For MgIn4CdS8 (F-43m), we look for the share of In replaced by Al that gives a longitudinal speed of sound of 6.19 km/s, to within 0.06 km/s. Each run is a PET-OMAD-S calculation in UPET 0.3.1. We can carry out runs at 25, 50, 75 and 100 % and at no other settings.

We begin at 25 % and obtain 5.01 km/s.

An extreme setting was used first, and it produced a value below what we want. The search can only go one way from there. The next run, with 50 %, gives 5.31 km/s.

We moved in the right direction, but too little. The next run, further on at 75 %, gives 5.84 km/s.

Drawing a straight line through the last two results, we expect the target at roughly 92 %. We run at 100 %, the closest available setting, and obtain 6.23 km/s.

This is within the tolerance, and the search ends here after four runs.